**Maximum atomic spin moment across crystals of space group C222**

We look for a crystal among 13 crystals of space group C222 with a maximum atomic spin moment of 1.218 μB. A deviation of up to 0.080 μB is accepted. Each candidate is calculated separately with the unnamed code at the PBEsol level.

Earlier calculations cover the volume per atom of each candidate. The values are collected in this table.

| candidate | volume per atom (Å³) |
|---|---|
| TiNbGe2O8 | 11.53 |
| Mn2TeSe | 25.62 |
| V2Zn5Pt | 13.75 |
| Mg4CoNi | 16.60 |
| HfTiV2O8 | 11.58 |
| Mg12Co5Ni | 16.61 |
| Hf2TiVO8 | 12.44 |
| HfTiTa2O8 | 12.90 |
| V2Zn5In | 15.15 |
| HfTiNb2O8 | 12.85 |
| Fe2TeSe | 21.45 |
| V2Zn3Al3 | 14.05 |
| V2Zn5Al | 14.16 |

The choice is guided by earlier results for crystals of space group C222. They show that a larger volume per atom mostly comes with a larger maximum atomic spin moment. The first candidate is V2Zn5Al. Its maximum atomic spin moment comes out as 1.793 μB. The result is above the target. The next candidate should have a smaller volume per atom. We take HfTiV2O8, whose volume per atom is 11.58 Å³, and get 0.764 μB. A linear estimate from the last two points suggests a volume per atom near 12.72 Å³. The closest remaining crystal is HfTiNb2O8, at 12.85 Å³. The result is 0.435 μB. The rule of thumb fails for HfTiNb2O8. Its result moved away from the target, so the volume per atom is not the whole story. Since the value is too low, we look for a larger volume per atom. V2Zn5Pt has 13.75 Å³. It gives 1.209 μB. This crystal matches the target within the tolerance. The search is done.